The task is to find, among 13 crystals that contain gallium, a crystal whose band gap is 0.43 eV, within 0.04 eV. Each candidate is calculated in turn with PBEsol as implemented in VASP. The table below lists the formation energy of the candidates, as obtained in earlier calculations.

| candidate | structure | formation energy (eV/atom) |
|---|---|---|
| ScVGaAs | Pmn2_1 | -0.5451 |
| Ga2GeS | I-42d | -0.3026 |
| AlGa5As6 | Pm | -0.3331 |
| ZnGaInTe4 | I-4 | -0.3226 |
| TaGaAs | C2 | -0.3069 |
| Sc3Ga2In2AsN8 | Pm | -0.6644 |
| Y6AlGaN8 | P3m1 | -1.4545 |
| GaCdAgPt | F-43m | -0.1242 |
| YScGa2N4 | R3m | -0.9962 |
| AlGa4SbAs4 | I-4m2 | -0.2775 |
| AlGa3SbAsP2 | Aem2 | -0.3148 |
| GaIn2N3 | Cm | -0.1764 |
| Y2Sc2GaIn2N7 | Imm2 | -1.0413 |

For crystals that contain gallium, earlier results indicate that the band gap is mostly smaller when the formation energy is higher. The search makes use of this. For AlGa5As6, the first candidate, the band gap comes out as 0.60 eV. This is too high, so a crystal with a higher formation energy comes next: GaCdAgPt, whose formation energy is -0.1242 eV/atom. It gives 0.00 eV. A linear estimate from the last two results places the target near a formation energy of -0.2739 eV/atom. The closest remaining candidate is AlGa4SbAs4 (-0.2775 eV/atom), which yields 0.34 eV. A straight line through the last two results puts the target at a formation energy of about -0.3181 eV/atom. Of the crystals left, AlGa3SbAsP2 comes nearest, with -0.3148 eV/atom, and gives 0.44 eV. This crystal matches the target of 0.43 eV within the tolerance and is the one that was looked for.